Finding the share of Sc replaced by Al at which the volume per atom of ScInN2 (P2/m) is 11.909 Å³, within 0.070 Å³, took several PBEsol calculations in VASP 6.6.1, which I describe below. Runs are possible only at 0, 33.3, 66.7 and 100 %, so that is the set of settings to choose from.

The first run, at 100 %, gave 10.512 Å³.

Because the run at the end of the range already gave too low a value, the remaining candidates all lay on one side of it. Of those, 33.3 % was next, and it gave 11.447 Å³.

A linear estimate from the last two runs gives roughly 0 %, and since 0 % is the nearest available setting, I ran that and obtained 11.901 Å³.

Since this lies within the tolerance, the search was complete after three runs.

Below is the full list of those runs, kept in the order in which they were made.

| share replaced (%) | volume per atom (Å³) |
|---|---|
| 100 | 10.512 |
| 33.3 | 11.447 |
| 0 | 11.901 |